### Finding the strain along [001] under uniaxial stress that gives Mg2C (antifluorite) the density I want

To find the strain along [001] under uniaxial stress at which Mg2C (antifluorite) has a density of 2.617 g/cm³ (within 0.005 g/cm³), I ran a series of PBEsol calculations with VASP 6.6.1. The calculations can only be done at -3.6, -2.4, -1.2 and 0 %, not at values in between.

Starting at 0 %, the calculation yields 2.523 g/cm³. At this point the result is too low. We know that stretching a crystal usually lowers its density, so the search moves to -1.2 %, and that run gives 2.554 g/cm³. A linear estimate from the last two results points to roughly -3.6 %. Running at -3.6 %, the nearest setting to that, gives 2.615 g/cm³. That is within the tolerance of the target, so the search stops here.